The task is to find the strain along [11-20] under uniaxial stress at which ScGaO3 (R-3) has a volume per atom of 11.072 Å³, to within 0.005 Å³. Calculations with PET-OMat-S, run in UPET, are used for this. Only the settings -1.5, -0.75, 0, +0.75 and +1.5 % can be computed.

A first calculation at 0 % gives 11.015 Å³. The current value is too low, and stretching a crystal usually gives it more volume. Accordingly, +0.75 % is chosen next. It gives 11.042 Å³. From a linear estimate based on the last two runs, the target should be reached at roughly +1.58 %. The nearest available setting is +1.5 %, so the next run is made there. It gives 11.072 Å³. This meets the target of 11.072 Å³ within the tolerance. The search is complete.

In order of execution, the runs described above are as follows.

```
strain (%)	volume per atom (Å³)
0	11.015
0.75	11.042
1.5	11.072
```